Which of 8 crystals of space group C2 has an effective hole mass of 0.14 mₑ? A deviation of up to 0.01 mₑ is accepted. The effective hole mass is computed with rSCAN in VASP, for one crystal after another. The structures used here come from a prior relaxation with r2SCAN. The following table lists the band gap of each candidate. These values come from earlier calculations.

| candidate | band gap (eV) |
|---|---|
| ScAl2In3N6 | 2.1 |
| In2CdSe2S2 | 1.6 |
| AlGa2Ag3Se6 | 0.6 |
| ScGa2In3N6 | 1.3 |
| ScIn3Bi2N6 | 0.7 |
| Al2GaAg3Se6 | 0.9 |
| Cd4Hg2Te4SeS | 0.4 |
| YSc6GaN8 | 0.7 |

Among crystals of space group C2, a larger band gap mostly goes with a larger effective hole mass. The search uses this to choose the next candidate.

1. The search begins with ScAl2In3N6, which gives an effective hole mass of 0.60 mₑ.
2. The result lies above the target. The search moves to a smaller band gap. The next candidate is Cd4Hg2Te4SeS, with 0.4 eV. It yields 0.14 mₑ.

Its result matches the target of 0.14 mₑ within the tolerance. This crystal is the one sought.